# Locating the wanted ionisation energy among films that contain tellurium

Which of 17 films that contain tellurium has an ionisation energy of 5.7 eV, within 0.1 eV? Candidates are calculated one at a time with PBEsol in GPAW.

From earlier calculations, the candidates have the following values of band gap:

```
candidate          crystal structure    film  band gap (eV)
PdTeSe(11-20)                   P3m1   3.9 Å           0.15
MgZnTe2(11-20)                   R3m  11.0 Å           1.92
GaAuTeSe(11-20)                  R3m   8.6 Å           0.87
MgCdTe2(11-20)                  P3m1   9.2 Å           2.07
Cs2Te(110)                      Pnma   9.7 Å           1.65
Te8S(100)                         C2  14.7 Å           0.50
TeO2(100)                   P4_32_12   9.6 Å           2.66
HgZnTe2(11-20)                   R3m   6.7 Å           1.12
BaAl2Te4(100)                   I422  16.9 Å           1.67
MgZnCdTe3(10-10)              P6_3mc   3.9 Å           2.02
Pb2TeS(110)                   P4/mmm   6.3 Å           0.78
ZnBeTeS(010)                      Cm   3.9 Å           3.01
MgZn2Te3(11-20)                 P3m1   8.7 Å           2.01
Mg3Te2S(11-20)                 P-3m1   8.0 Å           1.18
Hg3Te2Se(11-20)                 P3m1   9.1 Å           0.63
SnPb2Te2Se(10-10)              P-3m1  15.4 Å           0.40
ZnCdHgTe3(010)                  Imm2   6.7 Å           1.22
```

The choice is guided by earlier results for films that contain tellurium: a larger band gap there mostly comes with a higher ionisation energy. First, MgZnTe2(11-20) is calculated. Its ionisation energy is 5.5 eV. The result lies below the target, so the search moves to a larger band gap. MgCdTe2(11-20), at 2.07 eV, gives 5.7 eV. This crystal is the match, found after two runs.